## Finding a crystal with a set elastic constant C33 among crystals that contain silver

We search 10 crystals that contain silver for an elastic constant C33 of 123.2 GPa, within 5.0 GPa, running PET-OMat-S in UPET 0.3.1 for one candidate at a time.

The table below lists the formation energy for each candidate, taken from earlier calculations.

```
candidate	structure	formation energy (eV/atom)
InAg2Au	P3m1	-0.005
Mg6AgAu	P4/mmm	-0.222
Al2Cu2Ag	R-3m	-0.038
Nb2Cu3Ag	R-3m	0.239
La2Ag17	R-3m	-0.114
Ag2AuPd	P-6m2	-0.059
NiAgRu2	P4/mmm	0.517
NiCu4AgSn2	R3m	0.039
AlCu3Ag	R3m	0.006
FeAgP	P-62m	0.338
```

Earlier results for crystals that contain silver point to a trend. A higher formation energy mostly comes with a higher elastic constant C33, so we pick candidates accordingly.

We start with Mg6AgAu. Its elastic constant C33 comes out as 56.7 GPa.

Because the result is too low, AlCu3Ag is calculated next. Its formation energy of 0.006 eV/atom is higher, and it yields 198.3 GPa.

A linear estimate based on the last two results gives a formation energy of about -0.115 eV/atom. The closest remaining candidate, La2Ag17 with -0.114 eV/atom, gives 119.7 GPa.

This is the crystal we were looking for, so the search ends here.